### Volume per atom of crystals of space group Pm-3m that contain selenium: search for a target value

Calculations with PBE in VASP determine the volume per atom of 10 crystals of space group Pm-3m that contain selenium, one at a time, until one comes to 29.2 Å³, within 0.5 Å³.

The mean atomic mass is already known for each candidate:

```
candidate  mean atomic mass (u)
ZnBe3Se4                   51.0
Be3CdSe                    43.7
Li3SeF                     23.8
Cd2Se3                     92.3
MgCd3Se4                   84.7
Al6SiSe3                   42.7
Sn4Se3                    101.7
MgSe                       51.6
SiSe4                      68.8
SnPb3Se4                  132.0
```

For crystals of space group Pm-3m that contain selenium, earlier results link the mean atomic mass to the volume per atom: where the mean atomic mass is higher, the volume per atom is mostly larger. The choice of candidates follows this. SiSe4 comes first and gives a volume per atom of 22.4 Å³. Since the value is below the target, Cd2Se3 is chosen for its higher mean atomic mass of 92.3 u. Its result is 29.2 Å³. This is the crystal sought. The search took two runs.